The mean nearest-neighbour distance of Mg14AgSb (P-6m2) was to be brought to 3.1060 Å, within 0.0010 Å, by choosing the strain along [0001] under uniaxial stress. Each run used SevenNet-l3i5 in SevenNet. Runs were possible only at -2, -1, 0, +1 and +2 %.

The first run, at −2 %, gave 3.0856 Å.

The last value came out too low. As stretching a crystal usually moves its atoms apart, the appropriate side was clear, and 0 % produced 3.1065 Å. This was within the tolerance, and the search for 3.1060 Å ended after two runs.